The question is which of 11 crystals that contain phosphorus has a transverse speed of sound of 8.382 km/s, to within 0.100 km/s. The transverse speed of sound is calculated for one candidate at a time with PET-OMAD-S in UPET.

Values of volume per atom already calculated for the candidates:

\begin{tabular}{lrr}
\hline
candidate & structure & volume per atom (Å³) \\
\hline
Ta2SbPS2 & Cm & 18.6 \\
AlGa10SbP12 & P1 & 20.7 \\
Al4PN3 & Pm-3m & 10.4 \\
La4PSe3 & Pm-3m & 27.2 \\
B4Sb3P & P-43m & 16.0 \\
Nb3AsP2 & C2 & 16.1 \\
Sc4Sb3P & Pm-3m & 23.0 \\
AlGa2InP4 & I-42m & 21.4 \\
InB3P4 & I-42m & 14.3 \\
Al3In3As5P & P3m1 & 25.0 \\
B4PN3 & Cm & 7.3 \\
\hline
\end{tabular}

Previous results suggest that, for crystals that contain phosphorus, the transverse speed of sound is mostly lower where the volume per atom is larger. Candidates are picked with this in mind. First up is La4PSe3, which gives 1.851 km/s. Below target, hence a candidate with a smaller volume per atom: B4PN3, with 7.3 Å³, giving 8.363 km/s. B4PN3 meets the target with 8.363 km/s, after two runs in all.